# Candidates among crystals of space group P3m1 that contain carbon with a prescribed mean nearest-neighbour distance

Calculations with PBEsol in VASP, performed for one candidate at a time, were used to find which of 10 crystals of space group P3m1 that contain carbon has a mean nearest-neighbour distance of 2.2120 Å, within 0.0080 Å.

The mean atomic mass of each candidate is already known and listed below.

```
candidate    mean atomic mass (u)
Ta2W3C2N3                    97.9
TiTaNb2C2                    73.1
NbSnPbC                     107.7
Ti2Si3Sn2C3                  45.3
ZrTi2Ta2VC6                  56.0
Si3Ge5Pb3C                   90.1
Hf3Nb3C4                     86.2
Si7C5                        21.4
ZrTaC                        94.7
TaGaGeC                      83.8
```

The choice of the next candidate was based on earlier results for crystals of space group P3m1 that contain carbon, in which a higher mean atomic mass mostly accompanies a larger mean nearest-neighbour distance.

Starting with ZrTi2Ta2VC6, we obtain a mean nearest-neighbour distance of 2.1747 Å.

The result falls short of the target. Moving to a higher mean atomic mass, we calculated TiTaNb2C2 (73.1 u) and obtained 2.1598 Å.

This step, to TiTaNb2C2, went against the rule of thumb, indicating that the mean atomic mass alone does not decide. The search was continued. Being too low, the value calls for a higher mean atomic mass. For Hf3Nb3C4, with 86.2 u, the result is 2.1900 Å.

Assuming a linear relation between the last two points, the target corresponds to a mean atomic mass of roughly 95.7 u. Among the candidates left, ZrTaC is closest at 94.7 u, and it yields 2.2159 Å.

This crystal is therefore the one sought, and the search ended after four runs.